The aim is to find the strain along [001] under uniaxial stress at which SiGeSn (Pmm2) attains a uniaxial stress of -1.061 GPa, to within 0.100 GPa. Calculations with PBEsol in VASP provide the answer. Runs are available at -1.5, -0.75, +0.75 and +1.5 % and at no other settings.

A first run at -0.75 % returns -0.498 GPa.

The search now has a value that is too high. Because more stretching needs more tensile stress, it turns to -1.5 %, and this run produces -1.008 GPa. This meets the target of -1.061 GPa within the tolerance, so no further runs are needed.